We screen 12 crystals of space group P4/mmm for an effective electron mass of 0.455 mₑ, with a tolerance of 0.020 mₑ. Each calculation uses PBE in CP2K and treats a single candidate. Before computing these properties, we relaxed each structure with r2SCAN. The following table lists the minimum direct gap of every candidate from earlier calculations.

\begin{tabular}{lr}
\hline
candidate & minimum direct gap (eV) \\
\hline
Sr2ScNbO6 & 0.950 \\
NaLaSn2O6 & 2.028 \\
ZrSnPb2O6 & 2.325 \\
KLaZr2O6 & 3.216 \\
BaCaHf2O6 & 3.717 \\
BaHf2PbO6 & 3.740 \\
Ba4Sn5PbO15 & 1.182 \\
HfTiGe2O6 & 1.768 \\
NaLaTi2O6 & 2.157 \\
KLaSn2O6 & 1.807 \\
La2ScAlO6 & 2.801 \\
Ca2TiSnO6 & 2.459 \\
\hline
\end{tabular}

In earlier results for crystals of space group P4/mmm, a larger minimum direct gap usually accompanies a larger effective electron mass. Candidates are chosen with this in mind.

1. Our first candidate, KLaZr2O6, yields 0.522 mₑ.
2. Since the value is above the target, we try La2ScAlO6, with a smaller minimum direct gap of 2.801 eV. This gives 0.460 mₑ.

La2ScAlO6 yields 0.460 mₑ, which meets the target. The search required two runs.